Searching crystals that contain barium for a given cohesive energy

Of 10 crystals that contain barium, one is sought whose cohesive energy is 4.596 eV/atom, within 0.080 eV/atom. Runs use r2SCAN in VASP 6.6.1, one candidate after another. The table lists the mean atomic mass of each candidate, which is already known.

```
candidate         mean atomic mass (u)
BaO (P6_3/mmc)                    76.7
Ba2SiO4 (I4/mmm)                  52.4
BaP (P-6m2)                       84.2
BaO (NiAs type)                   76.7
BaO2 (I4/mmm)                     56.4
BaAs (P-6m2)                     106.1
Ba2SiGeN4 (I-4)                   53.9
BaC2 (C2/m)                       53.8
BaBiAsO6 (P312)                   57.5
BaSrO4 (Cmmm)                     48.2
```

Earlier results suggest a rule for crystals that contain barium. Those with a higher mean atomic mass mostly show a lower cohesive energy, and the next candidate is picked accordingly.

The first candidate is BaBiAsO6, with a cohesive energy of 4.350 eV/atom. Too low. The next candidate should have a lower mean atomic mass, so Ba2SiO4 (52.4 u) is tried. It gives 5.754 eV/atom. On a linear estimate the target needs a mean atomic mass of about 56.6 u. Among the remaining candidates, BaO2 is closest at 56.4 u. Its result is 4.638 eV/atom. Having found the crystal that meets the target, the search stops after three runs.